**Searching crystals of 5 elements for a wanted formation energy**

Of 15 crystals of 5 elements, I want the one whose formation energy is -2.08 eV/atom, within 0.10 eV/atom. Calculations with PBEsol in VASP are done for one candidate at a time. Each candidate's mean atomic mass is already available and appears in the table below.

```
candidate,mean atomic mass (u)
Mn6Ga2Fe6AsP (I-42m),57
BaMoAsPO8 (Cm),39
SiGeSn2Se4S4 (C2),65
Ag2HgSiTeSe3 (Cm),101
TiTaNbVO8 (Pmm2),42
Co4PtRu2Si2Ge2 (P3m1),76
HfSi2Ge2Sn3O16 (P1),41
Zr2Hf2Nb2C3N3 (Pm),67
Cd2Ag2AsPO8 (Amm2),48
YTaNbInO8 (P2),50
Ba4HfNb2SnO12 (P4/mmm),61
Cu4Hg2GeSnTe8 (Amm2),117
Zr4TaNbW2C8 (P-1),69
Al5Ga2InAs6N2 (Pm),54
CdPb3Te2SeS (P1),138
```

For crystals of 5 elements, those whose mean atomic mass is higher have mostly had a formation energy that is higher as well, according to earlier results. That guides which candidate comes next.

Zr4TaNbW2C8 is calculated first and gives -0.66 eV/atom.

Since the value is too high, a lower mean atomic mass is needed. BaMoAsPO8 has 39 u and gives -2.13 eV/atom.

This is the crystal that was looked for, so the search ends here.